### A crystal with the wanted density of states near the Fermi level among crystals of three elements

Goal: find which of 8 crystals of three elements has a density of states near the Fermi level of 0.45 states/eV per atom, within 0.03 states/eV per atom. We calculate the density of states near the Fermi level one candidate at a time with PBE in CP2K.

Earlier calculations supply the mean nearest-neighbour distance of the candidates. They appear in the following table.

```
candidate  structure  mean nearest-neighbour distance (Å)
Sc2SiGe         Amm2                                 2.65
Ni3Ag2Sn2       C2/m                                 2.61
TiReSi         P-62m                                 2.51
ZrMoC2          R-3m                                 2.24
Zr2HfZn      Heusler                                 2.98
Ti2CdSi         Pmmm                                 2.75
Al3InC3        P-6m2                                 2.03
Ti2SnC      P6_3/mmc                                 2.36
```

Within crystals of three elements, earlier results show that a larger mean nearest-neighbour distance mostly means a higher density of states near the Fermi level. The search relies on this rule for these crystals only.

Starting candidate Al3InC3. Result: 0.28 states/eV per atom. Below target, so a larger mean nearest-neighbour distance is next: ZrMoC2 (2.24 Å) gives 0.32 states/eV per atom. A straight line through the last two results puts the target at a mean nearest-neighbour distance of about 2.92 Å. Of the candidates left, Zr2HfZn comes nearest (2.98 Å) and gives 1.22 states/eV per atom. From the last two results, a straight line places the target at a mean nearest-neighbour distance of about 2.35 Å. Ti2SnC, with 2.36 Å, lies closest and yields 0.47 states/eV per atom. That matches 0.45 states/eV per atom, and the search ends with this crystal after four runs.